At which pressure does the maximum zone-centre phonon frequency without LO shift of AgW (CsCl type) reach 164 cm⁻¹, within 1 cm⁻¹? I answer this with r2SCAN calculations in VASP 6.6.1. I can only run the calculations at 0, 3, 6, 9 and 12 GPa, so the answer must be picked from these settings.

I begin with 6 GPa, which yields 169 cm⁻¹. Too high, but from one point I do not know which way to move. A second run at 0 GPa gives 160 cm⁻¹. Drawing a straight line through the last two results, I expect the target near 2.7 GPa. I run the closest available setting, 3 GPa, and get 164 cm⁻¹. The result lies within the tolerance, so I am done after three runs.